## Finding the share of Pt replaced by Pd that sets the maximum zone-centre vibration frequency of TiPtGe (half-Heusler)

This search looks for the share of Pt replaced by Pd at which TiPtGe (half-Heusler) has a maximum zone-centre vibration frequency of 268 cm⁻¹, within 1 cm⁻¹. Each run uses r2SCAN in the unnamed code. Runs are available only at 0, 25, 50, 75 and 100 %.

The search starts at 75 %. The result is 281 cm⁻¹. This lies above the target. A single run cannot show the trend, so the next run is at 50 %. The result is 287 cm⁻¹.

The direction was wrong. At 100 %, on the other side, the result is 268 cm⁻¹. This value lies close enough to the target of 268 cm⁻¹. The search is complete.